The task is to find the biaxial strain in the (001) plane that brings the volume per atom of RuO2 (rutile) to 10.492 Å³, within 0.030 Å³. Each run is a calculation with PBEsol in CP2K 2026.2. The choice of setting is limited. A run can be made at -2.4, -1.2, 0, +1.2 and +2.4 % only.

We begin at 0 %. The result is 10.432 Å³.

So far the result is too low. It is known that stretching a crystal usually gives it more volume. The search therefore moves to +2.4 %. The value there is 10.722 Å³.

Since the target falls between the values at 0 % and +2.4 %, the next setting is +1.2 %. It yields 10.585 Å³.

Neither 0 % nor +1.2 % gives a result within the tolerance, although the target of 10.492 Å³ lies between them. No other setting lies in between. The closest result is 10.432 Å³, from 0 %. A straight line between the two points meets the target near +0.5 %.